Search among crystals that contain aluminium for a given minimum direct gap

This entry records a search among 12 crystals that contain aluminium for one with a minimum direct gap of 2.173 eV, to within 0.100 eV. Candidates are calculated one after another using AM05 in VASP. The crystal structures were relaxed beforehand with PBE. The following table gives the known mean atomic mass of each candidate.

```
candidate    structure  mean atomic mass (u)
ScAlGaN3          P3m1                 30.61
TaAlO4           P-4m2                 45.32
AlIn2Cu3O6        C2/m                 45.27
AlIn5N6           P31m                 57.09
AlGa5N6           P31m                 38.30
AlGa3O6             R3                 33.21
Al3In2N5          R-3m                 38.06
AlCuS2          Pmn2_1                 38.66
Al2In5As3P4        R3m                 69.77
AlB5P6              Cm                 22.24
AlIn5P6             Cm                 65.58
GaAlN2            P3m1                 31.18
```

In earlier work on crystals that contain aluminium, crystals with a higher mean atomic mass have mostly shown a smaller minimum direct gap. The next candidate is chosen with this in mind. Starting with AlIn2Cu3O6, the result was 1.183 eV. The result falls short of the target. The next candidate is therefore GaAlN2, whose mean atomic mass is lower at 31.18 u. Its result was 2.718 eV. Drawing a straight line through the previous two results pointed to a mean atomic mass of about 36.18 u. Among those left, Al3In2N5 (38.06 u) was closest. Its result was 2.131 eV. This identifies the crystal in question, and no further candidates were examined.